Which biaxial strain in the (110) plane gives BaSrTi2O6 (P4/mmm) a volume per atom of 12.380 Å³, within 0.010 Å³? Runs with r2SCAN in VASP are carried out until this is settled. Runs are available at -1.5, -1, -0.5 and 0 % and at no other settings.

At -1 %, the calculation yields 12.205 Å³. It is known that stretching a crystal usually gives it more volume. With the present value too low, the search therefore continues with 0 %, and the result is 12.379 Å³. This agrees with the target of 12.380 Å³ within the tolerance, which concludes the search after two runs.